A search was made for the share of Ti replaced by Ge at which the lattice parameter a of TiO2 (P6_222) equals 5.6468 Å to within 0.0200 Å, using PBE as implemented in GPAW. Calculations are available only at 0, 33.3, 66.7 and 100 %, so the search is confined to these settings.

The first calculation, at 33.3 %, gives 5.6878 Å. Since the value exceeds the target and one run gives no indication of direction, the next calculation is placed at 0 %, yielding 5.7562 Å.

The straight line connecting the two latest results crosses the target at about 53 %, and the nearest available choice, 66.7 %, gives 5.6330 Å. This lies within the tolerance, and the search ended there.